## Adjusting thickness of a film with (110) faces to reach a target net spin moment per atom for BeCo (CsCl type)

Using PBEsol in Quantum ESPRESSO 7.5, I search for the thickness of a film with (110) faces that gives BeCo (CsCl type) a net spin moment per atom of 0.33 μB, with a tolerance of 0.01 μB. Only the following settings can be used for a run: 3.6, 7.3, 10.9 and 14.5 Å.

Starting at 14.5 Å, I get 0.25 μB. Because the first run, at the end of the range, gave a value that was too low, I could only move in one direction. I chose 10.9 Å and obtained 0.26 μB.

That moved toward the target without reaching it. I continue in the same direction to 7.3 Å and get 0.33 μB. This result is close enough to the target of 0.33 μB, and I end the search after three runs.